### SnO2 (rutile): finding the right biaxial strain in the (001) plane for a target density

At which biaxial strain in the (001) plane does the density of SnO2 (rutile) come to 6.99 g/cm³, give or take 0.01 g/cm³? We answer this with AM05+SOC runs in VASP. The available settings are limited to -3, -2, -1 and 0 %, and the answer must be sought among these.

The first run, at 0 %, gives 6.81 g/cm³. With the value too low and knowing that stretching a crystal usually lowers its density, we step over to -1 %. That run gives 6.90 g/cm³. Drawing a straight line through the last two points puts the target near -2.0 %. So next is -2 %: 6.99 g/cm³. This falls within the tolerance of the target, and the search ends after three runs.